## Search over share of Ag replaced by Cu for a prescribed formation energy of InNi2Ag (P-6m2)

At which share of Ag replaced by Cu does InNi2Ag (P-6m2) attain a formation energy of 0.0855 eV/atom, within a tolerance of 0.0010 eV/atom? Calculations with PBEsol in VASP are used to answer this. The set of admissible settings is restricted to 0, 33.3, 66.7 and 100 %.

A first calculation is carried out at 100 %. It gives 0.1050 eV/atom. With the first run placed at the limit of the range and its value above the target, the choice of direction is fixed. The workflow proceeds to 66.7 %, for which the result is 0.1046 eV/atom. The direction of the last step was correct, though the target was not yet reached. A run at 33.3 %, further along, yields 0.0850 eV/atom. As this lies within the tolerance, the search terminates here.